Tuning the mean nearest-neighbour distance of AlB2N3 (P-4m2) by biaxial strain in the (001) plane

The question is which biaxial strain in the (001) plane brings the mean nearest-neighbour distance of AlB2N3 (P-4m2) to 1.6686 Å, within 0.0006 Å. It is answered by PBEsol calculations carried out with VASP 6.6.1. Runs are available at 0, +0.5, +1 and +1.5 % and at no intermediate or further settings.

Starting at +1.5 %, the calculated value is 1.6729 Å. It is known that stretching a crystal usually moves its atoms apart. With the current value too high, this points to +0.5 % as the next setting. The run gave 1.6648 Å.

The straight line through the two most recent results crosses the target at about +0.97 %. At +1 %, the nearest setting available, the result is 1.6688 Å. The result is within the tolerance, which ends the search. In total, three runs were needed.

The runs described above are listed in the following table in order of execution.

| strain (%) | mean nearest-neighbour distance (Å) |
|---|---|
| 1.5 | 1.6729 |
| 0.5 | 1.6648 |
| 1 | 1.6688 |